At which biaxial strain in its plane does the electron affinity of ZnO (single layer) reach 3.54 eV, to within 0.02 eV? Calculations with PBEsol in GPAW 26.7.0 are used to find out. Runs are possible at 0, +0.75, +1.5 and +3 % and at no other settings.

At 0 %, the starting point, the result is 3.49 eV.

With the first run already at an end of the range and its value too low, there was just one direction left to go. Moving that way to +1.5 % gave 3.73 eV.

Since the target falls between the values at 0 % and +1.5 %, we try +0.75 %, which lies in between, and obtain 3.61 eV.

The target of 3.54 eV lies between the results for 0 % and +0.75 %, which are neighbouring settings, yet neither result falls within the tolerance. The closer of the two is 0 %, with 3.49 eV. A straight line between the two results reaches the target at about +0.31 %.

The following table summarises each run in turn, in the order in which the calculations were done.

| strain (%) | electron affinity (eV) |
|---|---|
| 0 | 3.49 |
| 1.5 | 3.73 |
| 0.75 | 3.61 |